Determination of the pressure that yields a prescribed mean nearest-neighbour distance in Na2Se (antifluorite)

For Na2Se (antifluorite), the pressure giving a mean nearest-neighbour distance of 2.929 Å within 0.005 Å is searched for, using PET-OMat-S as implemented in UPET 0.3.1. The settings considered here are restricted to 0, 1, 2 and 3 GPa.

The search is begun at 0 GPa, where 2.968 Å is found. It is known that pressure usually brings the atoms closer together. With the current value too high, the calculation was therefore repeated at 2 GPa, which yielded 2.896 Å. A linear estimate from the last two runs places the target near 1.1 GPa. The closest setting available is 1 GPa, and it yields 2.926 Å. The result is therefore sufficiently close to the target of 2.929 Å, and no further runs were needed.